# Target uniaxial stress of Al3AsP2 (P3m1): determination of the strain along [1-100] under uniaxial stress

Calculations with GFN1-xTB in tblite 0.8.0 determine the strain along [1-100] under uniaxial stress at which the uniaxial stress of Al3AsP2 (P3m1) comes to 1.01 GPa, within 0.10 GPa. Settings other than -1.5, -0.75, +0.75 and +1.5 % are not available.

At +1.5 %, the first result is 1.41 GPa. Because more stretching needs more tensile stress, a value that is too high calls for a move to -0.75 %. That setting gives -0.71 GPa. A linear estimate from the last two runs puts the target near +1.08 %. The closest setting available is +0.75 %, which gives 0.70 GPa. No setting meets the tolerance. The target 1.01 GPa lies between the results for +0.75 % and +1.5 %, but neither is close enough. The nearest is +0.75 %, with 0.70 GPa. Linear interpolation reaches the target at about +1.08 %.

The table lists every run above in the order in which it was made.

```
strain (%)  uniaxial stress (GPa)
1.5                          1.41
-0.75                       -0.71
0.75                         0.70
```